For Sr2TiSnO6 (I4/m), the biaxial strain in the (100) plane is varied until the mean nearest-neighbour distance reaches 2.095 Å, within 0.003 Å. Each value comes from MACE-MPA-0 in MACE. The calculations can be run at -4.5, -3, -1.5 and 0 % and at no other settings.

Starting at 0 %, the result is 2.115 Å. Stretching a crystal usually moves its atoms apart. With the value so far too high, the search continues at -3 %, which yields 2.079 Å. A linear estimate from the last two points puts the target near -1.7 %. We run at -1.5 %, the closest setting, and get 2.097 Å. This matches the target of 2.095 Å within tolerance. The search stops after three runs.